The search concerns WMoO6 (Cmmm) and asks which pressure brings its volume per atom to 14.213 Å³, within 0.050 Å³. The answer is obtained from PBEsol calculations in Quantum ESPRESSO. Calculations are available only at 0, 5, 10 and 15 GPa.

The search begins at 0 GPa, where the result is 14.959 Å³. The value obtained so far is too high. Since pressure lowers the volume per atom, the next setting is 5 GPa, which gives 14.560 Å³.

A linear estimate from the last two runs places the target at about 9.3 GPa. The run is made at 10 GPa, the nearest available setting, and gives 14.200 Å³. This satisfies the tolerance. The search therefore ends, having required three runs in total.